Using Quantum ESPRESSO 7.5 with PBE, we searched for the share of S replaced by Se that brought the lattice parameter a of SrS (rock salt) to 6.2957 Å, within a tolerance of 0.0100 Å. Only the settings 0, 25, 50, 75 and 100 % were available for the calculations.

The first run, at 75 %, gave 6.2379 Å. With the value below the target and only one run available, the direction was unknown. A second run at 50 % gave 6.1791 Å.

Drawing a straight line through the last two points gave an estimate of about 100 %. The nearest available setting was 100 %, which gave 6.2944 Å. This met the target of 6.2957 Å within the tolerance, completing the search after three runs.